# Finding a crystal with a given band gap among crystals of space group Pmm2

Exercise: which of 9 crystals of space group Pmm2 has a band gap of 1.17 eV, within 0.03 eV? The band gap is calculated with B3LYP in PySCF, one candidate at a time. Structure relaxation was done earlier, with PBE. We start from the mean atomic mass, which is known for all candidates:

```
candidate	mean atomic mass (u)
BaPbAsI	136.59
AlInSbP	73.63
Ca3SbAs	63.38
YTlSeO	97.06
B4As3N	35.25
B4P3N	18.77
AlInSbAs	84.62
Al2In2Sb2AsP	79.13
BaPbPI	125.60
```

Earlier results for crystals of space group Pmm2 show that those with a higher mean atomic mass mostly have a smaller band gap. We use this to choose the next candidate.

Start with AlInSbAs. Its band gap is 1.00 eV. The value falls short of the target. Next is AlInSbP, with a lower mean atomic mass, namely 73.63 u. The calculation gives 1.19 eV. This is the crystal sought. We found it after two runs.